We want to find the biaxial strain in the (0001) plane at which InAs (wurtzite) has a volume per atom of 28.7 Å³, within 0.1 Å³. The runs are done with PBEsol in VASP. Keep in mind that calculations are available only at -2, -1, 0, +1 and +2 %, so the answer has to be one of these settings.

The first run, at +2 %, gives 29.1 Å³.

So far the result is too high. Recall that stretching a crystal usually gives it more volume. Following that, we try 0 % next and obtain 28.3 Å³.

A straight line through the last two runs reaches the target at about +1.0 %. The nearest available setting is +1 %, which gives 28.7 Å³.

This is within the tolerance, so the search stops here.